Searching over the pressure for a wanted volume per atom in GeSn4Te3S2 (I4mm)

We look for the pressure that brings the volume per atom of GeSn4Te3S2 (I4mm) to 27.211 Å³ (tolerance 0.040 Å³), calculating with WC in SIESTA. Only a fixed set of settings can be run here: 0, 0.5, 1 and 1.5 GPa.

The first run, at 0 GPa, gives 28.018 Å³. We are too high at the moment. Since pressure lowers the volume per atom, 1 GPa is the sensible next step. It comes out at 27.432 Å³. The linear estimate from the last two runs is about 1.38 GPa. The closest available setting is 1.5 GPa, and it gives 27.188 Å³. This meets the target, and we stop.